For SiGe (wurtzite), we vary the thickness of a hydrogen-capped film with (10-10) faces until the electron affinity matches 3.384 eV to within 0.008 eV, calculated with r2SCAN in VASP 6.6.1. Only the settings 6.8, 10.2, 13.6 and 16.9 Å are admissible for the calculations.

The first run, at 13.6 Å, gives 3.515 eV.

This is too high, and one run does not show which direction lowers it. A second run at 10.2 Å gives 3.470 eV.

Right direction, insufficient step: we continue to 6.8 Å and obtain 3.390 eV.

This value falls inside the tolerance, which concludes the search.